**Finding the right biaxial strain in the (0001) plane for a chosen volume per atom in NiCl2 (R-3m)**

The goal is a volume per atom of 18.924 Å³ for NiCl2 (R-3m), give or take 0.080 Å³. The question is what biaxial strain in the (0001) plane gets there. We use PBE+D3(BJ) calculations in VASP 6.6.1 to find out. Runs were possible at a fixed set of settings only. These were -4.5, -3, -1.5 and 0 %.

A first calculation at -1.5 % gives 19.151 Å³.

The search tries -4.5 % next and gets 18.379 Å³. The reason for this choice is simple. The value was too high, and stretching a crystal usually gives it more volume.

A linear estimate puts the target at roughly -2.4 %. We try -3 %, the nearest setting, and get 18.764 Å³.

So the search stops here. The results for -3 % and -1.5 %, which are neighbours, enclose 18.924 Å³. Still, neither is within the tolerance. The closer result belongs to -3 %: 18.764 Å³. A straight line between the two would meet the target at about -2.4 %.

The following table gathers the runs described above, in the order they were done.

| strain (%) | volume per atom (Å³) |
|---|---|
| -1.5 | 19.151 |
| -4.5 | 18.379 |
| -3 | 18.764 |